Finding the pressure that gives LaV2AgO6 (P4/mmm) a chosen density

Calculations with PBE in Quantum ESPRESSO seek the pressure at which the density of LaV2AgO6 (P4/mmm) equals 6.61 g/cm³, within 0.01 g/cm³. Runs can be made at 0, 2, 4 and 8 GPa only.

The first run, at 0 GPa, gives 6.47 g/cm³. So far the value was too low. The search moved to 4 GPa because pressure raises the density. This run gave 6.61 g/cm³. This is within the tolerance, and the search ended.